# Finding the strain along [111] under uniaxial stress that gives LaOs4As12 (Im-3) the wanted density

Which strain along [111] under uniaxial stress gives LaOs4As12 (Im-3) a density of 9.57 g/cm³, within 0.01 g/cm³? Calculations with r2SCAN in VASP settle this. We pick the answer from -2.4, -1.6, -0.8 and 0 %, because those are the only settings we can run.

We start at 0 % and get 9.46 g/cm³. With the value too low, we turn to -0.8 %, because stretching a crystal usually lowers its density. This run gives 9.50 g/cm³. A straight line through the last two runs reaches the target at about -2.20 %. The nearest available setting is -2.4 %, which gives 9.57 g/cm³. The result falls within the tolerance, and we stop after three runs.